# Which of the crystals of space group P2_12_12_1 came closest to the wanted minimum direct gap

Which of 11 crystals of space group P2_12_12_1 had a minimum direct gap of 1.0 eV, within 0.1 eV? To find out, we calculated the minimum direct gap of one candidate at a time, using PBEsol in VASP 6.6.1.

For each candidate, the mean nearest-neighbour distance was available from earlier calculations, and we gathered these values into the table below.

```
candidate  mean nearest-neighbour distance (Å)
Ba3B2As4                                  2.31
YAgSe2                                    2.70
LuAgSe2                                   2.68
SiO2                                      1.62
Na2GeO2                                   2.04
Rb2PbO2                                   2.40
LaAgSe2                                   2.73
BaGeO3                                    1.92
SnF2                                      2.13
NbSe2F                                    2.13
Na2SnO2                                   2.15
```

Our choice was guided by earlier results for crystals of space group P2_12_12_1. In those, a larger mean nearest-neighbour distance had mostly come with a smaller minimum direct gap. We started with SiO2. Its minimum direct gap was 5.6 eV. The last value was too high, so we looked for a larger mean nearest-neighbour distance. With 2.68 Å, LuAgSe2 fit, and it gave 1.0 eV. Its result fell within the tolerance of the target, and we ended the search after two runs.